Tuning the band gap of MgSn3O4 (P4mm) through the pressure

For MgSn3O4 (P4mm), the pressure is varied until the band gap reaches 0.85 eV within 0.06 eV. Each run is a PBE+D3(BJ) calculation in Quantum ESPRESSO. No values are stored for settings other than 0, 2, 4 and 6 GPa.

A first calculation at 4 GPa yields 0.42 eV.
Too low so far. A single point cannot tell which way the value moves, so another run is made at 0 GPa, giving 0.96 eV.
The target lies between the results at 0 GPa and 4 GPa, so the next run is at 2 GPa, between the two. It gives 0.64 eV.
No setting meets the tolerance. The target of 0.85 eV lies between the results for 0 GPa and 2 GPa, which are neighbouring settings, but neither is close enough. The closer one is 0 GPa, with 0.96 eV. A straight line between the two results reaches the target at about 0.7 GPa.